### Biaxial strain in the (110) plane as a means of adjusting the density of Ru2Bi2O7 (Fd-3m)

We sought the biaxial strain in the (110) plane at which the density of Ru2Bi2O7 (Fd-3m) reaches 9.517 g/cm³, within 0.009 g/cm³, using LDA calculations in GPAW 26.7.0. Calculations are available only at -1.5, -1, -0.5 and 0 %.

A first calculation at 0 % yielded 9.343 g/cm³.
So far the result is too low. It is known that stretching a crystal usually lowers its density. The search therefore moves to −0.5 %. There the value is 9.400 g/cm³.
The last two runs define a straight line that meets the target at roughly −1.53 %. The nearest setting we could use was −1.5 %, and it gave 9.520 g/cm³.
This meets the tolerance. In total, the search required three runs.